This section determines, by PBEsol calculations in the unnamed plane-wave code, the pressure that brings the volume per atom of CuScO2 (P6_3/mmc) to 12.2 Å³ within 0.1 Å³. Runs can be performed at -1, 0, 0.9 and 4.5 GPa, and at no other setting.

A first calculation at 0 GPa returns 12.5 Å³.

The current result is too high, and pressure lowers the volume per atom. The search therefore moves to 0.9 GPa. Result: 12.4 Å³.

The last step fell short of the target. A run further along, at 4.5 GPa, yields 12.2 Å³.

The result lies within the tolerance, so the search ends here.

The runs are summarized in the following table, in chronological order.

| pressure (GPa) | volume per atom (Å³) |
|---|---|
| 0 | 12.5 |
| 0.9 | 12.4 |
| 4.5 | 12.2 |